## Target mean nearest-neighbour distance for Mg2SiO4 (spinel): search over biaxial strain in the (001) plane

Task: find the biaxial strain in the (001) plane at which the mean nearest-neighbour distance of Mg2SiO4 (spinel) reaches 1.7772 Å, within 0.0008 Å. Each run calculates the mean nearest-neighbour distance with PBEsol in VASP. Each run must use one of the following settings: -1.6, -0.8, 0, +0.8 and +1.6 %.

The search starts at 0 % with a result of 1.7847 Å. With the value too high, the search moves toward -1.6 % because stretching a crystal usually moves its atoms apart. That run gives 1.7703 Å. Drawing a straight line through the last two runs puts the target at about -0.83 %. The run at -0.8 %, nearest to it, gives 1.7775 Å. The result lies within the tolerance of the target, and the search stops after three runs.